Using the unnamed code with PBEsol, we screen 9 crystals of space group Imma that contain cobalt one by one for a density of states near the Fermi level of 1.25 states/eV per atom within 0.01 states/eV per atom.

The mean atomic mass, already known, is listed for each candidate:

```
candidate,mean atomic mass (u)
ScMnCo,52.94
CoIrW,145.00
TaCoCu,101.14
TiCoIr,99.67
FeCo,57.39
LuMnCo,96.28
HfMnCo,97.45
TiMnCo,53.91
MnCoIr,102.03
```

Earlier results show that crystals of space group Imma that contain cobalt with a higher mean atomic mass mostly have a higher density of states near the Fermi level. The selection follows this trend.

MnCoIr is tried first, with a density of states near the Fermi level of 1.22 states/eV per atom. Too low. A higher mean atomic mass is needed, so CoIrW (mean atomic mass 145.00 u) is calculated, giving 1.26 states/eV per atom. This crystal fulfils the requirement, and the search is complete after two runs.